**Finding the biaxial strain in the (10-10) plane at which Ta6CN2 (P312) reaches a target density**

Problem: for Ta6CN2 (P312), which biaxial strain in the (10-10) plane brings the density to 15.98 g/cm³ within 0.03 g/cm³? Each trial is a PET-OMAD-S calculation in UPET 0.3.1. The available settings are limited to -1.6, -0.8, 0, +0.8 and +1.6 %.

Start at +0.8 %: the result is 15.53 g/cm³. With the value too low and given that stretching a crystal usually lowers its density, the search moves to 0 %. Result: 15.68 g/cm³. Drawing a straight line through the last two points puts the target near -1.60 %. We run the nearest setting, -1.6 %, and get 15.97 g/cm³. This is within the tolerance, and the search stops here, after three runs.

The following table summarizes every run described above, in order.

| strain (%) | density (g/cm³) |
|---|---|
| 0.8 | 15.53 |
| 0 | 15.68 |
| -1.6 | 15.97 |